## Search among crystals of space group P-62m that contain aluminium for a given density

Among 15 crystals of space group P-62m that contain aluminium, one with a density of 4.51 g/cm³, within 0.20 g/cm³, is to be found. Candidates are calculated one at a time with MACE-MPA-0 in MACE. Each candidate's mean atomic mass is known from the start. The values are as follows.

```
candidate    mean atomic mass (u)
AlNi6Sn2                    68.51
Al6Sb5As                    70.47
YAlNi                       58.19
Zr3Al3Cu2Rh                 64.96
TiAl5                       30.46
Zr3Al3Cu2Pd                 65.35
Ti5Al                       44.39
Al2Pd                       53.46
Zr3Al3Cu2Pt                 75.20
CaAlCd                      59.82
Al2Ir                       82.06
YAlPd                       74.10
AlFe6Ge2                    56.37
Al2Ni                       37.55
Zr3Al3NiCu2                 60.04
```

Among crystals of space group P-62m that contain aluminium, a higher mean atomic mass has mostly gone with a higher density in earlier results. The choice is guided by this.

1. YAlNi is calculated first. Its density comes out as 5.27 g/cm³.
2. To bring the result down, Al2Pd is calculated next, with a lower mean atomic mass of 53.46 u. It gives 5.76 g/cm³.
3. For Al2Pd, the result went the wrong way, contrary to expectation from the mean atomic mass. Other factors evidently play a part. The search is continued. To bring the result down, Ti5Al is calculated next, with a lower mean atomic mass of 44.39 u. It gives 4.39 g/cm³.

This crystal is the one sought, and the search ends.